# Finding the strain along [001] under uniaxial stress that gives BaTiO3 (cubic perovskite) the minimum direct gap we want

To find the strain along [001] under uniaxial stress at which the minimum direct gap of BaTiO3 (cubic perovskite) comes to 2.341 eV (within 0.004 eV), I did a series of r2SCAN calculations with Quantum ESPRESSO 7.5. Before these calculations, I relaxed the structures with PBEsol. Only 0, +1.5, +3 and +4.5 % are available as settings for these runs.

The first run, at 0 %, gave 2.430 eV. After the first result came back too high at an end of the range, the search could only go one way. +3 % was next in line and returned 2.370 eV.

A linear estimate from the last two runs gives about +4.4 %. Running at +4.5 %, the nearest setting available, gave 2.341 eV. This lands close enough to the target of 2.341 eV, and the search ended after three runs.

I have put every run mentioned above into the table below, listed in the order they were carried out.

```
strain (%)	minimum direct gap (eV)
0	2.430
3	2.370
4.5	2.341
```